**What share of Te replaced by S gives Cd4TeSe3 (Cm) the volume per atom we are after**

You wanted to know what share of Te replaced by S brings the volume per atom of Cd4TeSe3 (Cm) to 28.96 Å³, give or take 0.20 Å³. I ran PBEsol calculations in SIESTA 5.4.2 to find out. The calculations can only be run at 0, 33.3, 66.7 and 100 %.

At 0 %, the starting point, the result was 30.17 Å³. The first run used a setting at one end of the range, and its result was too high. That leaves only the settings on one side, so I tried 33.3 % next, which gave 29.33 Å³. Since the value moved towards the target without reaching it, I carried on in the same direction to 100 %, which gave 27.79 Å³. Since the target falls between what 33.3 % and 100 % gave, I did a run at 66.7 %, which lies between the two, and got 28.54 Å³. So the search ends without a match. The target, 28.96 Å³, falls between the results for the neighbouring settings 33.3 % and 66.7 %, and neither is within the tolerance. The closest result is 29.33 Å³, for 33.3 %. On a straight line between the two, the target would be met at about 49 %.